We look for the share of As replaced by P that brings the formation energy of Al2SbAs (Pmm2) to -0.315 eV/atom. A deviation of 0.002 eV/atom is allowed. The method is PET-OMat-S, in UPET. The available settings are 0, 33.3, 66.7 and 100 %, and no others.

The first run is at 33.3 %. It gives -0.301 eV/atom. Too high. One point cannot show the direction. We try 0 % and get -0.288 eV/atom.

A straight line through the last two runs reaches the target at about 69 %. The nearest available setting is 66.7 %. It gives -0.316 eV/atom. This meets the target -0.315 eV/atom. No further runs are needed.